## The lattice parameter c of Si (P6_3/mmc) as a function of share of Si replaced by Ge, with a search for a target value

I look for the share of Si replaced by Ge at which the lattice parameter c of Si (P6_3/mmc) comes to 6.51 Å, within 0.01 Å, using PET-OMAD-S in UPET. Runs were possible only at 0, 25, 50, 75 and 100 %, so the answer is limited to these settings.

At 0 %, the first result is 6.33 Å. The first run uses the setting at one end of the range and gives a value that is too low. Only settings on one side remain, so 25 % comes next. It gives 6.38 Å.

A linear estimate gives about 90 %. The nearest setting to that is 100 %, where the result is 6.60 Å. A straight line through the last two runs reaches the target at about 69 %. The nearest available setting is 75 %, which gives 6.52 Å. This is within the tolerance, so I stopped after four runs.